The aim is to find the biaxial strain in the (001) plane at which the maximum atomic spin moment of Y2Fe5Ni5 (Amm2) equals 2.536 μB to within 0.006 μB. I use PBE calculations carried out with GPAW. For this question I was limited to 0, +1, +2 and +3 %.

My first run, at +1 %, gives 2.451 μB. The value lies below the target. With only one point I cannot tell the direction, so I try +3 % next and obtain 2.537 μB. This is close enough to 2.536 μB to meet the tolerance, and I stopped there. An interpolation between the runs places exactly 2.536 μB near +2.98 %.